Determination of the pressure at which TiMnO3 (R3c) attains a specified mean nearest-neighbour distance

The aim is a mean nearest-neighbour distance of 1.9079 Å (tolerance 0.0005 Å) for TiMnO3 (R3c), to be reached by adjusting the pressure. All runs are carried out with VASP at the PBEsol level. The available settings are restricted to 0, 2, 4 and 8 GPa.

The search is begun at 0 GPa, where 1.9132 Å is found. The current value being too high, the next setting is taken on the side indicated by the fact that pressure usually brings the atoms closer together. At 2 GPa, 1.9107 Å is found. A linear estimate from the last two results places the target near 4.2 GPa. The closest setting available is 4 GPa, which yields 1.9080 Å. The result agrees with the target, 1.9079 Å, to within the tolerance. The search is therefore stopped.